# A screen of crystals of space group I4_1/amd for a chosen density of states near the Fermi level

Among 8 crystals of space group I4_1/amd, we looked for one with a density of states near the Fermi level of 0.487 states/eV per atom, within 0.009 states/eV per atom. The density of states near the Fermi level was calculated with LDA in VASP, candidate by candidate. We did not relax the structures here. That had been done earlier with r2SCAN.

For each candidate, the mean atomic mass was known in advance. The table gives it.

| candidate | mean atomic mass (u) |
|---|---|
| LiTiO2 | 21.70 |
| MoB | 53.38 |
| IrO2 | 74.74 |
| La2BiTe | 153.60 |
| TiNbN2 | 42.20 |
| NbO2 | 41.63 |
| InCuSe2 | 84.08 |
| Sn | 118.71 |

Earlier results for crystals of space group I4_1/amd showed a pattern. Those with a higher mean atomic mass mostly had a higher density of states near the Fermi level. This guided the choice. First came MoB. Its density of states near the Fermi level was 0.334 states/eV per atom. Below the target. A crystal with a higher mean atomic mass was needed. We took InCuSe2 (84.08 u), which gave 0.476 states/eV per atom. That was too low. So a crystal with a higher mean atomic mass came next: Sn, with 118.71 u. It gave 0.483 states/eV per atom. This was the crystal we were looking for. The search stopped.